We want the biaxial strain in the (0001) plane that brings the Fermi velocity of IrRu (WC type) to 5.400 ×10⁵ m/s, give or take 0.020 ×10⁵ m/s. Calculations with PBEsol, run in Quantum ESPRESSO 7.5, are used to find it. Only -3.6, -2.4, -1.2 and 0 % are on offer as run settings.

We begin at −3.6 %, which gives 5.711 ×10⁵ m/s. Value too high on the first run, at the limit of the range. With only one side left to try, −2.4 % is the obvious next step. It returns 5.532 ×10⁵ m/s. On a straight line through the last two results, the target would lie at about −1.5 %. The nearest setting to hand is −1.2 %. It gives 5.389 ×10⁵ m/s. That is near enough to 5.400 ×10⁵ m/s. Search finished after three runs.